Which of 14 crystals that contain selenium has an electronic permittivity of 7.35, within 0.40? We calculate the electronic permittivity for one candidate at a time, with PBE+D3(BJ) in VASP.

We start from the band gap values of the candidates, which come from earlier calculations:

<table>
<tr><th>candidate</th><th>band gap (eV)</th></tr>
<tr><td>Al2SeS (P-3m1)</td><td>1.22</td></tr>
<tr><td>BeSe (zinc blende)</td><td>2.58</td></tr>
<tr><td>TeSeO6 (C2)</td><td>2.00</td></tr>
<tr><td>SiSeS (P3m1)</td><td>0.59</td></tr>
<tr><td>MgSe (wurtzite)</td><td>2.73</td></tr>
<tr><td>WMoSe4 (P-3m1)</td><td>0.76</td></tr>
<tr><td>MgAl2Se2S2 (R-3m)</td><td>2.32</td></tr>
<tr><td>WSe2 (P6_3/mmc)</td><td>0.86</td></tr>
<tr><td>ZnSe (wurtzite)</td><td>1.34</td></tr>
<tr><td>WSe2 (R3m)</td><td>0.90</td></tr>
<tr><td>MgSe (zinc blende)</td><td>2.72</td></tr>
<tr><td>Al2SeS (P6_3mc)</td><td>1.23</td></tr>
<tr><td>MoTeSe (P6_3mc)</td><td>0.55</td></tr>
<tr><td>Al4SeS3 (P3m1)</td><td>1.29</td></tr>
</table>

Earlier results for crystals that contain selenium show that those with a larger band gap mostly have a lower electronic permittivity. We use this to guide the choice.

Starting with WMoSe4, we get an electronic permittivity of 13.72.

Since the value is too high, the next candidate has a larger band gap: TeSeO6 with 2.00 eV, giving 3.92.

A straight line through the last two results puts the target at a band gap of about 1.57 eV. Of the crystals left, ZnSe (1.34 eV) comes nearest, and it gives 7.09.

This is the crystal we were looking for.